The question is at which strain along [100] under uniaxial stress the density of ZrHf2TiO8 (Cmm2) reaches 7.30 g/cm³, within 0.01 g/cm³. Calculations with PET-MAD-S 1.6 in UPET answer it. The calculations cover only the settings -3, -2, -1 and 0 %.

Starting at -2 %, the value is 7.25 g/cm³. The next run uses -3 % and gives 7.30 g/cm³. This choice follows from the last result, which was too low, and from the fact that stretching a crystal usually lowers its density. The target is met at -3 %, with 7.30 g/cm³. In total, two runs were made.